**Finding the strain along [1-100] under uniaxial stress at which InSe (R3m) reaches a target density**

To answer at which strain along [1-100] under uniaxial stress the density of InSe (R3m) reaches 5.47 g/cm³ within 0.01 g/cm³, runs with r2SCAN+D3(BJ) in VASP 6.6.1 are carried out. Within this work, runs are possible at -2, -1, 0, +1 and +2 % and at no other settings.

First, 0 % is tried, giving 5.44 g/cm³. It is known that stretching a crystal usually lowers its density. With the present value too low, the next run therefore uses -1 %, which yields 5.47 g/cm³. With this value inside the tolerance, the search is complete after two runs.